The task is to find a crystal with a minimum direct gap of 3.2 eV, within 0.1 eV. There are 8 crystals of space group Imm2 to choose from. We calculate them one by one with PBE in VASP 6.6.1. Earlier calculations give the volume per atom of each candidate. The table below lists them.

| candidate | volume per atom (Å³) |
|---|---|
| AlGa3InAs5 | 24.82 |
| Al5Sb4As | 28.81 |
| ZrAl2PbO6 | 10.86 |
| SnSiO4 | 21.57 |
| MgCd2O3 | 15.25 |
| In7AsP6 | 26.88 |
| Si4GeSn | 23.24 |
| HfTi2SnO8 | 11.70 |

Earlier results hold a useful hint for crystals of space group Imm2. Those with a larger volume per atom tend to have a smaller minimum direct gap. So the volume per atom guides the search. The first candidate is AlGa3InAs5. Its minimum direct gap comes out as 0.2 eV. This lies below the target. So we move to a smaller volume per atom. HfTi2SnO8 has 11.70 Å³ and gives 1.8 eV. The result is too low. A crystal with a smaller volume per atom should help. We choose ZrAl2PbO6, at 10.86 Å³, and get 3.2 eV. This is the crystal we want. It took three runs to find it.